## Candidates among crystals that contain scandium with a prescribed volume per atom

Calculations with PBE in the unnamed plane-wave code, performed for one candidate at a time, were used to find which of 12 crystals that contain scandium has a volume per atom of 24.034 Å³, within 0.900 Å³. Already known for all candidates, the mean atomic mass is shown below.

| candidate | structure | mean atomic mass (u) |
|---|---|---|
| Sc3Te2 | P6/mmm | 78 |
| KSc3Si4 | Im-3m | 36 |
| ScRe3 | I4/mmm | 151 |
| Sc2GaSbAs2 | P6/mmm | 72 |
| Sc4Be | Pm-3m | 38 |
| ScAs3 | Cu3Au type | 67 |
| Sc5Al | P-3m1 | 42 |
| ScAl5 | P4/mmm | 30 |
| Sc2InSbAs2 | P6/mmm | 79 |
| Sc2SbAs | P6/mmm | 72 |
| ScZr4O | F-43m | 71 |
| ScAl3N3 | P-3m1 | 24 |

For crystals that contain scandium, earlier results indicate that the volume per atom is mostly larger where the mean atomic mass is higher. This served as a guide in the search. We began with Sc2GaSbAs2, whose volume per atom comes out as 39.314 Å³. Next, ScAl3N3 was chosen for its lower mean atomic mass of 24 u, since the previous value was too high. It yields 13.637 Å³. Assuming a linear relation between the last two points, the target corresponds to a mean atomic mass of roughly 43 u. Among the candidates left, Sc5Al is closest at 42 u, and it yields 23.363 Å³. The search among crystals stopped here, with the sought crystal identified after three runs.